We want to find the thickness of a film with (10-10) faces at which MoC (NiAs type) has a surface energy of 2.128 J/m², give or take 0.003 J/m². To find it, we run PBE in CP2K. Runs exist for 5, 7.6, 10.1 and 12.6 Å. Those are the only settings we can pick from.

Starting at 10.1 Å, the result is 2.134 J/m². That's too high, but one run doesn't tell us which way to go, so we try 7.6 Å next. It gives 2.150 J/m². We moved away from the target, so the next run is on the other side, at 12.6 Å, giving 2.127 J/m². Since this is within the tolerance of the target value, there is no need for another run.